# The band gap of SnSeS (P3m1) as a function of pressure

I looked for the pressure at which SnSeS (P3m1) has a band gap of 0.52 eV, allowing 0.02 eV either way, and used RPBE in GPAW 26.7.0 for every run. I took the crystal structures as relaxed with PBE+D3(BJ) and did not relax them again. The settings are limited to 0, 1, 2, 3 and 4 GPa, so any run has to use one of them.

I began with a run at 0 GPa and got 0.82 eV. Starting from the extreme setting gave a result above the target, so there was only one direction left to go. I moved to 2 GPa, and the result was 0.59 eV. Drawing a straight line through the last two results, I expected the target near 2.6 GPa. The closest setting I could use was 3 GPa, which gave 0.51 eV. Since this lies within the tolerance, no further runs were needed. The search took three runs in total.